The task is to identify which of 12 crystals of space group I4/mmm that contain nitrogen reaches a Young's modulus of 408.5 GPa within 10.0 GPa. Calculations with MACE-MPA-0 in MACE 0.3.16 treat one candidate at a time. For each candidate, the formation energy is known from earlier calculations and is given below.

```
candidate   formation energy (eV/atom)
Hf2CrCN2                       -1.2001
Zr2HfCN2                       -1.5549
Zr2HfN3                        -1.7702
Hf3CN2                         -1.6181
Sc3In2N5                       -1.0321
Sc2Al2As3N                     -0.7933
ZrNb2CN2                       -0.9868
Zr2CrN3                        -1.2686
HfTi2N3                        -1.7838
HfCr2N3                        -0.9115
Zr3RuN4                        -1.2324
Ti2Nb2C3N                      -0.9357
```

Among crystals of space group I4/mmm that contain nitrogen, a higher formation energy mostly goes with a smaller value of Young's modulus, according to earlier results. The search makes use of this. First, HfCr2N3 is calculated, giving a Young's modulus of 167.0 GPa. The result lies below the target. The search therefore moves to Hf3CN2, whose formation energy is lower at -1.6181 eV/atom, and obtains 432.3 GPa. From a linear estimate, the target corresponds to a formation energy of about -1.5547 eV/atom. The search continues with Zr2HfCN2, whose formation energy of -1.5549 eV/atom is nearest, and obtains 414.6 GPa. This is the crystal that was looked for, and the search ends.